We set out to find which biaxial strain in the (010) plane gives Zr3NbMo2N6 (Cm) a mean nearest-neighbour distance of 2.190 Å, within 0.001 Å, by calculating with r2SCAN in VASP 6.6.1. Only certain settings are open to the calculations here, namely -1, -0.5, 0, +0.5 and +1 %.

A first calculation at 0 % comes out at 2.200 Å.

So far the value is too high. Since stretching a crystal usually moves its atoms apart, the next setting to try is -1 %, which gives 2.190 Å.

The result is within the tolerance, so the search finishes after two runs.